Aim: find the biaxial strain in the (001) plane at which ZrHfSi2 (P2_1/m) has a density of 7.791 g/cm³, within 0.004 g/cm³. The runs use CHGNet 0.3.0 in the chgnet package. For reference, the available settings are -0.5, 0, +0.5 and +1 %, and no others.

Starting at 0 %, the result is 7.756 g/cm³. -0.5 % was chosen next because stretching a crystal usually lowers its density and the last value was too low. It comes out at 7.788 g/cm³. With 7.788 g/cm³ at -0.5 %, the target of 7.791 g/cm³ is met, and the search ends after two runs.